Among 13 crystals of three elements, one with a maximum zone-centre phonon frequency without LO shift of 733.39 cm⁻¹ is wanted. Results within 20.00 cm⁻¹ count as a match. The maximum zone-centre phonon frequency without LO shift comes from PBE calculations in VASP, done for one candidate after another. The table below lists the mean nearest-neighbour distance of each candidate. These values come from earlier calculations.

| candidate | structure | mean nearest-neighbour distance (Å) |
|---|---|---|
| Mg3HgS4 | P3m1 | 2.48 |
| CaMoO3 | cubic perovskite | 2.14 |
| Fe2CoPd | P4/mmm | 2.52 |
| TiSnO4 | Cmmm | 2.00 |
| LiCrRu2 | Heusler | 2.52 |
| MgHfO3 | R3m | 2.00 |
| Ti2PBr | P-6m2 | 2.54 |
| LuClO | P4/nmm | 2.47 |
| NbAlRu2 | Heusler | 2.68 |
| Li2BrCl | P4/mmm | 2.66 |
| Mg5Zn2O7 | C2/m | 2.12 |
| AlCuMo2 | P4/mmm | 2.63 |
| Ga2InSb3 | P3m1 | 2.72 |

Among crystals of three elements, a larger mean nearest-neighbour distance mostly goes with a lower maximum zone-centre phonon frequency without LO shift. This is known from earlier results. It helps us choose the next candidate.

The first crystal to be calculated is Ti2PBr. It gives 369.05 cm⁻¹. This result is too low. So the next candidate should have a smaller mean nearest-neighbour distance. I chose TiSnO4, with a mean nearest-neighbour distance of 2.00 Å. It gives 734.99 cm⁻¹. This crystal meets the target. No further candidates need to be checked.